The volume per atom of TiH2 (fluorite) depends on the pressure, and PBEsol runs in the unnamed plane-wave code are used to find where it reaches 6.901 Å³, within 0.010 Å³. The set of permitted settings is limited to 0, 2, 4 and 6 GPa.

The first run, at 0 GPa, gives 6.983 Å³. It is known that pressure lowers the volume per atom. As the value so far is too high, 2 GPa is the appropriate next setting. It yields 6.894 Å³. With this result inside the tolerance, the workflow finishes after two runs. Interpolation between the runs places the exact value of 6.901 Å³ at about 1.84 GPa.